Band gap among crystals of three elements

Search across 13 crystals of three elements. Target band gap: 5.889 eV ± 0.200 eV. Each candidate is run with G0W0@HSE06 in VASP 6.6.1. Structures were relaxed beforehand with PBEsol. The table lists the known mean atomic mass of each candidate.

| candidate | mean atomic mass (u) |
|---|---|
| KMnSb (P4/nmm) | 71.93 |
| Ti2N2O (Cmc2_1) | 27.95 |
| ScNbO4 (Cmmm) | 33.64 |
| Li4SnO4 (Cmcm) | 23.39 |
| ScBN2 (P3m1) | 20.95 |
| NaHS (Pmc2_1) | 18.69 |
| KTlO (C2/m) | 86.49 |
| AlBN2 (P3m1) | 16.45 |
| NbTlF8 (Amm2) | 44.93 |
| Hf2N2O (I4/mmm) | 80.20 |
| NbGaF8 (Cmmm) | 31.46 |
| VCu3S4 (P-43m) | 46.23 |
| InAgS2 (R-3m) | 71.70 |

Guide for the selection: in earlier results for crystals of three elements, mean atomic masses and band gaps mostly move in opposite directions. First candidate: ScNbO4. Band gap: 4.028 eV. The result is below target, so AlBN2, with a lower mean atomic mass of 16.45 u, is next. It gives 6.148 eV. Straight-line estimate for mean atomic mass: 18.55 u. Of the remaining crystals, NaHS (18.69 u) comes closest. Result 5.984 eV. Match found after three runs: this is the crystal that was sought.